## Which of the crystals of space group R-3m has the wanted mean nearest-neighbour distance

Target: mean nearest-neighbour distance equal to 2.1345 Å within 0.0300 Å, among 10 crystals of space group R-3m. Method SevenNet-l3i5, code SevenNet 0.13.0, one candidate per run.

Candidates with their known mean atomic mass:

```
candidate	mean atomic mass (u)
Sr3Zr2Nb2O12	43.32
Ti2CN	30.44
BaZrS2	73.17
La2HC	72.71
NaAlO2	20.49
AgBiO2	87.21
Li4Zn2SnPb	60.55
K4CdP2	47.25
AlInTe2	99.25
Ca2BrN	43.52
```

The choice is guided by earlier results for crystals of space group R-3m, where a higher mean atomic mass mostly came with a larger mean nearest-neighbour distance.

1. The first run, for BaZrS2, gives 2.7860 Å.
2. Above target, so the next candidate has a lower mean atomic mass: Ti2CN at 30.44 u. It gives 2.1424 Å.

Within tolerance: Ti2CN gives 2.1424 Å. Total: two runs.